PBEsol calculations in SIESTA locate the biaxial strain in the (110) plane that gives WO3 (P4/nmm) a volume per atom of 13.60 Å³, within 0.06 Å³. We can run calculations only at -4.5, -3, -1.5 and 0 %.

The search begins at 0 %, which gives 13.94 Å³. The current result is too high, and stretching a crystal usually gives it more volume. The search therefore tries -3 % next and obtains 13.18 Å³. From the last two runs, a linear estimate gives about -1.3 %. The closest setting is -1.5 %, and it gives 13.56 Å³. The result lies within the tolerance, which ends the search after three runs.